Which strain along [001] under uniaxial stress gives GaInAu2O4 (C2/m) a volume per atom of 13.25 Å³, allowing 0.01 Å³? The answer comes from calculations with PBEsol, run in SIESTA 5.4.2. Runs can only be done at -3, -2, -1 and 0 %. Nothing in between is available.

At 0 %, the first calculation yields 13.42 Å³. So far the result is too high. It is known that stretching a crystal usually gives it more volume. This points to -1 % as the next setting, and it gives 13.36 Å³. A straight line through the two latest runs crosses the target at about -2.8 %. The run at -3 %, nearest to this, gives 13.24 Å³. That is close enough to the target of 13.25 Å³, so the search stops here after three runs.